### Search among crystals of two elements for a crystal with a prescribed bulk modulus

It was to be determined which of 12 crystals of two elements has a bulk modulus of 121 GPa within 8 GPa. Candidates were calculated one after the other using the unnamed plane-wave code at the r2SCAN level.

Values of volume per atom from earlier calculations are collected below for all candidates.

```
candidate        volume per atom (Å³)
ZnO (P4_2/mnm)                   12.3
SiO2 (P4_12_12)                  14.3
Ti3Al (P-6m2)                    17.0
MgO (P6_3mc)                     11.9
AlN (P6_3/mmc)                    9.7
ZnF2 (rutile)                    11.5
TaN (P-6m2)                      10.8
TiSi (Cmmm)                      14.4
GaP (R-3m)                       20.4
BaS3 (P-42_1m)                   25.2
MoP (P-6m2)                      14.4
GeO2 (rutile)                     9.3
```

For crystals of two elements, it was found earlier that the bulk modulus is mostly lower where the volume per atom is larger. This trend is used in selecting candidates. A first calculation for TiSi gave 131 GPa. A result above the target was obtained, so Ti3Al was selected, having a larger volume per atom of 17.0 Å³. The calculation gave 117 GPa. The target of 121 GPa is thus met within the tolerance, and the search is concluded after two runs.